Progress on adjusting pressure to bring the volume per atom of PbTe (rock salt) to a target value

Using r2SCAN in VASP 6.6.1, we search for the pressure that brings the volume per atom of PbTe (rock salt) to 34.46 Å³, accepting any result within 0.07 Å³. We can run the calculation at 0, 0.5, 1 and 2 GPa, but not at settings between these values.

Our first calculation was done at 2 GPa. It gives 33.41 Å³. Our current value was too low. Physics helps here: pressure lowers the volume per atom. That fixes the side of the next setting, 1 GPa, and the run there gave 34.09 Å³. Drawing a straight line through the last two results puts the target at roughly 0.46 GPa. The next run was therefore at 0.5 GPa, the nearest available setting, and gives 34.47 Å³. That result falls inside the tolerance, and the search ends after three runs.